### Search among crystals that contain sulfur for a target density

Which of 11 crystals that contain sulfur reaches a density of 5.376 g/cm³? A deviation of up to 0.100 g/cm³ is accepted. The candidates are calculated one after the other, using PBEsol in VASP 6.6.1. The following table gives each candidate with its mean atomic mass, known beforehand.

| candidate | structure | mean atomic mass (u) |
|---|---|---|
| MgZn3SeS3 | Cm | 49.4 |
| NaSnS2 | Fd-3m | 51.5 |
| Sn5Te2S3 | R-3m | 94.5 |
| SrS | rock salt | 59.8 |
| Ca4PdS6 | R-3c | 41.7 |
| SrLi2Nb2S7 | I4/mmm | 42.6 |
| RbBiS2 | R-3m | 89.6 |
| ZnBeS2 | Pmc2_1 | 34.6 |
| Cs2Pd3S4 | Fmmm | 79.3 |
| Hg3Te2S | P3m1 | 148.2 |
| Zn3CdTeSe2S | Cm | 78.3 |

Among crystals that contain sulfur, a higher mean atomic mass mostly goes with a higher density. Earlier results show this. The search uses it as a guide. SrS is calculated first. It gives 3.722 g/cm³. The result falls short. The search moves to a higher mean atomic mass. The candidate is Sn5Te2S3, at 94.5 u. The result is 5.945 g/cm³. The last two results define a straight line. It reaches the target near a mean atomic mass of 85.6 u. RbBiS2 is the nearest candidate left, at 89.6 u. It gives 5.311 g/cm³. This is the crystal looked for. The search concludes.